## Searching crystals that contain hafnium for a chosen formation energy

We searched 15 crystals that contain hafnium for one with a formation energy of −0.60 eV/atom, within 0.10 eV/atom, computing the formation energy of each candidate in turn with PBEsol in VASP. For each candidate the mean atomic mass was known beforehand, as the table shows.

```json
[
  {"candidate": "ZrHf5Ni3Pt3Ge6", "structure": "Pmm2", "mean atomic mass (u)": 121.15},
  {"candidate": "HfNb2Mo3N6", "structure": "P-62m", "mean atomic mass (u)": 61.35},
  {"candidate": "HfTa3C4", "structure": "P-43m", "mean atomic mass (u)": 96.17},
  {"candidate": "HfTi2NbO8", "structure": "C222", "mean atomic mass (u)": 41.26},
  {"candidate": "HfV3N4", "structure": "Pm-3m", "mean atomic mass (u)": 48.42},
  {"candidate": "HfCd2SnO6", "structure": "P4/m", "mean atomic mass (u)": 61.80},
  {"candidate": "HfTi", "structure": "C2/m", "mean atomic mass (u)": 113.18},
  {"candidate": "HfSiO4", "structure": "Pmmm", "mean atomic mass (u)": 45.10},
  {"candidate": "HfMoC", "structure": "P3m1", "mean atomic mass (u)": 95.48},
  {"candidate": "Hf3AlB8", "structure": "P6/mmm", "mean atomic mass (u)": 54.08},
  {"candidate": "HfAlCu", "structure": "half-Heusler", "mean atomic mass (u)": 89.67},
  {"candidate": "HfSi5Ge3C3", "structure": "Pm", "mean atomic mass (u)": 47.74},
  {"candidate": "Hf2GeSnO8", "structure": "P-4m2", "mean atomic mass (u)": 56.36},
  {"candidate": "Hf2SiC", "structure": "Pmn2_1", "mean atomic mass (u)": 99.27},
  {"candidate": "NaLi7HfO6", "structure": "P1", "mean atomic mass (u)": 23.07}
]
```

In earlier results for crystals that contain hafnium, the formation energy was mostly higher where the mean atomic mass was higher. The search uses this as a guide.

1. For HfNb2Mo3N6, the first candidate, the formation energy is −1.01 eV/atom.
2. As this falls short of the target, we moved to HfCd2SnO6, a crystal with a higher mean atomic mass (61.80 u), which gives −1.95 eV/atom.
3. The outcome for HfCd2SnO6 runs against the rule of thumb, showing that the mean atomic mass does not account for everything. The search continued. Since the result is too low, we chose Hf2SiC, whose mean atomic mass is higher at 99.27 u, and obtained −0.55 eV/atom.

With this the target of −0.60 eV/atom is met within the tolerance, and this crystal is the answer.